We searched for the strain along [1-100] under uniaxial stress at which the volume per atom of BiSb3Te6 (R3m) equals 32.11 Å³ to within 0.03 Å³. All runs used PBE+D3(BJ) as implemented in VASP 6.6.1. Runs can be performed at -2.4, -1.2, 0, +1.2 and +2.4 %, and at no other setting.

At -1.2 %, the first calculation gave 31.85 Å³.

So far the result is too low. It is known that stretching a crystal usually gives it more volume. The search therefore moves to +1.2 %. There the value is 32.11 Å³.

With 32.11 Å³ at +1.2 %, the target was reached.